Locating a prescribed band gap among crystals that contain oxygen

Target: a band gap of 0.792 eV within 0.100 eV. Candidates: 10 crystals that contain oxygen. Calculations: LDA, GPAW 26.7.0, one at a time. Before these calculations, the structures had been relaxed with PBE.

Candidates and their known mean atomic mass:

```
candidate   structure  mean atomic mass (u)
AlAsO4         P3_121                 27.65
CaTi2PbO6        Pmm2                 43.90
SiO2           Pna2_1                 20.03
LaTiBi2O6          R3                 70.07
TiO2         I4_1/amd                 26.62
Sc3BiSe2O4       Amm2                 56.58
KLaTi2O6         Amm2                 36.97
YInSi2O7           C2                 33.81
Ba2TeO           R-3m                104.56
GeO2           P3_221                 34.88
```

The choice is guided by earlier results for crystals that contain oxygen, in which those with a higher mean atomic mass mostly have a smaller band gap.

Starting with CaTi2PbO6, the band gap comes out as 2.259 eV. Too high. Next candidate, higher in mean atomic mass: LaTiBi2O6 (70.07 u), with 0.000 eV. A straight line through the last two results puts the target at a mean atomic mass of about 60.89 u. Nearest among those left: Sc3BiSe2O4 (56.58 u), which gives 0.825 eV. This meets the target of 0.792 eV, so the search ends with this crystal.